Calculations with PBE in SIESTA were used to find the biaxial strain in the (001) plane that brings the density of CaF2 (fluorite) to 3.130 g/cm³ within 0.007 g/cm³. Within this data set, the setting takes the values -3, -2, -1 and 0 % only.

The first run, at 0 %, gives 3.083 g/cm³. Because stretching a crystal usually lowers its density and the present value is too low, setting -2 % was taken next. It gave 3.175 g/cm³. The last two results, connected by a straight line, meet the target at about -1.0 %. At -1 %, the closest available setting, the result is 3.127 g/cm³. This is within the tolerance, and the search ends after three runs.

The runs described above are listed below in the order in which they were performed.

| strain (%) | density (g/cm³) |
|---|---|
| 0 | 3.083 |
| -2 | 3.175 |
| -1 | 3.127 |